# Finding a crystal with a wanted band gap among crystals that contain selenium

We want to find, among 13 crystals that contain selenium, one with a band gap of 1.54 eV give or take 0.08 eV. Each candidate is calculated in turn using CP2K 2026.2 with PBE+D3. We started from structures that had been relaxed with PBEsol. We already have the mean atomic mass of all candidates. Here it is:

```
candidate	structure	mean atomic mass (u)
Zn2Cd2TeSe3	Cm	90.01
NaLiAl2Se4	C222_1	49.97
Hg6Te5Se	Cm	160.04
K6SeC	P-6m2	40.70
LaBiSe2O	P4/nmm	104.37
Zn4Cd8Te4Se3S5	P1	86.18
NaLiIn2Se4	C222_1	71.93
Mg3Zn5Se4S4	Pm	52.75
In2HgSe4	I-4	106.59
Cd4TeSe2S	Pm	95.91
NaLiGa2Se4	C222_1	60.66
Zn4Cd8Te4Se5S3	P1	90.09
Ga2Se3	P6_122	75.27
```

Earlier results for crystals that contain selenium show that those with a higher mean atomic mass mostly have a smaller band gap. This guides which candidate to try next.

1. We start with Zn4Cd8Te4Se3S5, which gives 0.73 eV.
2. We need to go up, so we try Mg3Zn5Se4S4, whose mean atomic mass of 52.75 u is lower. The calculation gives 1.88 eV.
3. The last two results, joined by a straight line, point to a mean atomic mass near 62.63 u. Running NaLiGa2Se4, whose mean atomic mass of 60.66 u is the nearest among those left, gives 1.94 eV.
4. For NaLiGa2Se4, the value went the wrong way despite the rule of thumb. The mean atomic mass does not tell the whole story. We need to come down, so we try Ga2Se3, whose mean atomic mass of 75.27 u is higher. The calculation gives 1.14 eV.
5. A straight line through the last two results puts the target at a mean atomic mass of about 67.96 u. Of the candidates left, NaLiIn2Se4 comes nearest with 71.93 u, and it gives 1.53 eV.

This crystal meets the target within the tolerance. The search took five runs in total.